Finding the biaxial strain in the (10-10) plane that gives InGaZnO4 (R3m) a chosen minimum direct gap

Let's find the biaxial strain in the (10-10) plane at which the minimum direct gap of InGaZnO4 (R3m) hits 1.162 eV, within 0.004 eV. We use VASP 6.6.1 with PBEsol for each run. The settings we can run are -1, -0.5, 0, +0.5 and +1 %, and those are the only ones available to us.

At -1 %, our first calculation comes out at 1.169 eV. Starting at the edge of the available settings gave a value above what we want. Nothing lies past that edge, so the search can only continue inward, with 0 %. That run gives 1.149 eV.

Putting a straight line through the last two results puts the target at roughly -0.65 %. The closest setting is -0.5 %, and there we get 1.159 eV. That falls within the tolerance, so we are done.

For reference, the table collects all of those runs in sequence.

```
strain (%),minimum direct gap (eV)
-1,1.169
0,1.149
-0.5,1.159
```